Which of 12 crystals of space group Cmc2_1 that contain oxygen has a bulk modulus within 4.00 GPa of 168.78 GPa? Candidates are calculated one by one with MACE-MPA-0 in MACE.

The following values of the formation energy come from earlier calculations on the candidates.

```
candidate  formation energy (eV/atom)
Si2N2O                        -1.7398
Mg3Ge2O7                      -2.2958
Ga4CO4                        -1.4017
MgZnCd2O4                     -1.6469
La2ZrTiO7                     -3.5258
Ge2N2O                        -0.6368
Li2PbO3                       -1.5407
Sc2SiO5                       -3.2699
Si3N2O3                       -1.8101
Sc2HfO5                       -3.7174
Li2SnO3                       -1.9045
Zn3TeO2                       -1.0603
```

The candidates are crystals of space group Cmc2_1 that contain oxygen. For such crystals of space group Cmc2_1 that contain oxygen, earlier results link a higher formation energy with a lower bulk modulus in most cases. The choice relies on this link. The search starts with Zn3TeO2, which gives 82.50 GPa. The value falls short of the target, so the search moves to a lower formation energy. Mg3Ge2O7, at -2.2958 eV/atom, gives 166.01 GPa. This is within the tolerance. The search ends after two runs with this crystal.